Target: a change in volume per atom of 1.13 % ± 0.10 %, among 14 gallium-doped crystals that contain nitrogen. Each change in volume per atom is calculated individually with PET-MAD-S 1.6 in UPET 0.3.1.

The distance to the site's neighbours of each candidate is known from earlier calculations:

| candidate | crystal structure | defect | mean distance to neighbours (Å) |
|---|---|---|---|
| In2PN | P3m1 | Ga-doped, cell of 36 atoms | 2.179 |
| Si2GeSn3N8 | Pm | Ga-doped, cell of 28 atoms | 1.909 |
| YSc5N6 | P2/m | Ga-doped, cell of 24 atoms | 2.230 |
| YSc2N3 | Immm | Ga-doped, cell of 30 atoms | 2.315 |
| Sc6In2CN | Fm-3m | Ga-doped, cell of 40 atoms | 3.140 |
| Al2PN | R3m | Ga-doped, cell of 52 atoms | 1.973 |
| Si3Ge3N8 | Pm | Ga-doped, cell of 28 atoms | 1.869 |
| AlN | rock salt | Ga-doped, cell of 32 atoms | 2.065 |
| Li4ZnH3N3 | Imm2 | Ga-doped, cell of 44 atoms | 1.979 |
| ZnSiN2 | R3m | Ga-doped, cell of 28 atoms | 1.842 |
| ScAlN2 | C2/m | Ga-doped, +1% biaxial strain in the (001) plane, cell of 32 atoms | 2.172 |
| Sc3InN4 | Pmmm | Ga-doped, cell of 32 atoms | 2.206 |
| BN | wurtzite | Ga-doped, cell of 72 atoms | 1.797 |
| YSc2InN4 | I4/mmm | Ga-doped, cell of 32 atoms | 2.312 |

In earlier results for gallium-doped crystals that contain nitrogen, the change in volume per atom is mostly smaller where the distance to the site's neighbours is larger. The search relies on this within these crystals. The search begins with Ga-doped Al2PN, whose change in volume per atom is 0.05 %. Since the value is too low, we choose Ga-doped BN, whose distance to the site's neighbours is smaller at 1.797 Å. The result is 2.33 %. A straight line through the two latest results suggests a distance to the site's neighbours of about 1.890 Å. The next run is for Ga-doped Si2GeSn3N8, at 1.909 Å, and gives −3.02 %. The last two results, on a straight line, reach the target at a distance to the site's neighbours of about 1.822 Å. We take Ga-doped ZnSiN2 (1.842 Å), the nearest remaining, and get 1.17 %. It is the crystal that was looked for, found after four runs.